Calculations with Tersoff, performed in LAMMPS 22 Jul 2025, are used to determine the biaxial strain in the (001) plane at which SiGe (zinc blende) attains an in-plane stress of -1.518 GPa, within 0.200 GPa. The admissible settings for a run are limited to -1, -0.5, +0.5 and +1 %.

Starting at +0.5 %, the calculation gives 0.756 GPa. At this stage the result was too high. It is known that more stretching needs more tensile stress. Accordingly, the search moved to -1 %, where the calculated value was -1.570 GPa. This satisfies the tolerance. In total the search comprised two runs.